Which of the crystals that contain aluminium reaches the wanted minimum direct gap

We search 11 crystals that contain aluminium for a minimum direct gap of 5.63 eV within 0.10 eV, running PBEsol in ABINIT for one candidate after another. The crystal structures were relaxed beforehand with PBE. For all candidates, the mean atomic mass is known in advance:

| candidate | mean atomic mass (u) |
|---|---|
| AlGaF6 (R-3) | 26 |
| YAlO3 (P3m1) | 33 |
| ScAl2BiO6 (R3) | 40 |
| AlIn4AsP4 (Imm2) | 69 |
| AlGaO3 (Cm) | 29 |
| InAlN2 (I-42d) | 42 |
| AlGaSbP (R3m) | 62 |
| Al5As2P3 (R3m) | 38 |
| AlGa2In3N6 (P3m1) | 50 |
| Al2AsP (P3m1) | 40 |
| ScAlGaInS6 (R3) | 45 |

The choice of candidate follows a trend seen in earlier results for crystals that contain aluminium: a higher mean atomic mass mostly comes with a smaller minimum direct gap.

The search begins with Al5As2P3, whose minimum direct gap is 2.05 eV. Since the value is too low, we choose AlGaF6, whose mean atomic mass is lower at 26 u. The result is 5.69 eV. With this result, the sought crystal is found and the search is complete.